### Determination of the share of La replaced by Bi required for a target density in LaAlO3 (cubic perovskite)

Calculations at the MACE-MPA-0 level with MACE were used to find the share of La replaced by Bi for which the density of LaAlO3 (cubic perovskite) equals 6.862 g/cm³ to within 0.100 g/cm³. The search is limited to the values 0, 25, 50, 75 and 100 %, at which calculations can be performed.

The first calculation, performed at 100 %, yielded 8.549 g/cm³. The first run sat at the edge of the available settings and exceeded the target. The search therefore moved inward to 75 %, where the result was 7.993 g/cm³.

Linear estimation from the last two runs gives approximately 24 %. The calculation was therefore performed at 25 %, the nearest setting available, and gave 6.916 g/cm³. This result agrees with the target within the tolerance, so that no further runs were required.